Finding the strain along [0001] under uniaxial stress that gives LaBiO3 (R3c) a chosen band gap

The band gap of LaBiO3 (R3c) should come to 3.128 eV, within 0.010 eV. The question is which strain along [0001] under uniaxial stress achieves this. Runs with PBEsol in VASP are used to find out. The search is limited to -1, 0, +1 and +2 %. Runs cannot be made at any other setting.

A first calculation at +2 % gives 3.107 eV.

The first run used the setting at one end of the range. Its value was too low. Only settings on one side remain. The next run uses +1 %. It gives 3.161 eV. No setting meets the target. Its value, 3.128 eV, falls between the results for +1 % and +2 %. These two settings are neighbours. Both miss by more than the tolerance. +2 % comes closest, with 3.107 eV. Linear interpolation puts the target at about +1.6 %.